Share of Ge replaced by Cd as a control on the lattice parameter a of GeS (R3m)

The aim here is to find the share of Ge replaced by Cd at which GeS (R3m) attains a lattice parameter a of 3.773 Å, to within 0.003 Å. The lattice parameter a is computed with PBEsol in Quantum ESPRESSO. Calculations are available only at the following settings: 0, 25, 50, 75 and 100 %.

The first run, at 75 %, gives 3.815 Å. This is too high, and a single run does not show which way to go, so a second run is made at 25 %. It gives 3.771 Å. This meets the target of 3.773 Å within the tolerance, which concludes the search after two runs.